For Sr2MgWO6 (I4/m), I searched for the pressure that gives a lattice parameter c of 7.9490 Å within 0.0100 Å, using calculations with PET-MAD-S 1.6 in UPET 0.3.1. I could only run the calculations at 0, 5, 10 and 20 GPa.

The first calculation was at 20 GPa, and the result was 7.6998 Å. Because pressure usually shortens the lattice parameters, and my value was too low, I tried 5 GPa next and obtained 7.8727 Å. A linear estimate from the last two runs put the target at about -1.6 GPa. I could not use that value exactly, so I ran 0 GPa instead and obtained 7.9520 Å. The result is within the tolerance, which ended the search after three runs.